A crystal with a given elastic constant C44 among crystals of space group P-6m2

Among 15 crystals of space group P-6m2, one with an elastic constant C44 of 70.1 GPa (tolerance 6.0 GPa) is sought. Each candidate is calculated in turn with PET-OMat-S in UPET.

Earlier calculations give the mean nearest-neighbour distance of each candidate:

| candidate | mean nearest-neighbour distance (Å) |
|---|---|
| VCo2Ir2Ge | 2.46 |
| Na6SiS | 2.94 |
| Cr3Fe3Ge2 | 2.51 |
| MnGa2PbO6 | 2.06 |
| ZrHfAl3C4 | 2.11 |
| Ni2Cu3Ag3 | 2.47 |
| Al6CoPt | 2.48 |
| Y2MnFeO6 | 2.02 |
| NiCu11 | 2.53 |
| RuMo3Si4 | 2.49 |
| TiAl2Ag | 2.80 |
| LiGd2ZnIn2 | 2.96 |
| Rb2HfCdTe4 | 2.99 |
| TiWPS | 2.45 |
| Si3GePb2 | 2.52 |

The choice is guided by earlier results for crystals of space group P-6m2: a larger mean nearest-neighbour distance mostly means a lower elastic constant C44.

The first run, for Si3GePb2, gives 13.1 GPa. Too low. Next is ZrHfAl3C4, whose mean nearest-neighbour distance is smaller (2.11 Å). Result: 158.6 GPa. The last two results, joined by a straight line, point to a mean nearest-neighbour distance near 2.36 Å. TiWPS, at 2.45 Å, comes nearest and gives 64.8 GPa. This matches 70.1 GPa within the tolerance, so this crystal is the one looked for.